The question is which of 10 crystals of space group P4/mmm that contain cobalt has a density of 10.18 g/cm³, within 0.10 g/cm³. Candidates were calculated one after another with MACE-MPA-0 using MACE 0.3.16. The following table gives the known mean atomic mass of every candidate.

| candidate | mean atomic mass (u) |
|---|---|
| CoRuSi2 | 54.0 |
| AlCo2Ag | 63.2 |
| Ta2NbCo9 | 82.1 |
| FeCo3 | 58.2 |
| Fe5Co3Pt2 | 84.6 |
| ZnCo2Sn | 75.5 |
| TiTaCo6 | 72.8 |
| AlCoNi6 | 54.8 |
| Fe2Co2NiPt | 80.6 |
| Ga2FeCo | 63.6 |

Earlier results for crystals of space group P4/mmm that contain cobalt show that those with a higher mean atomic mass mostly have a higher density. This relation was used to guide the choice of candidates.

The calculation for Ta2NbCo9, taken first, gave 11.19 g/cm³. As the value exceeded the target, TiTaCo6, whose mean atomic mass is lower at 72.8 u, was calculated next and gave 10.13 g/cm³. The result matches the target of 10.18 g/cm³, and the search among the crystals was ended.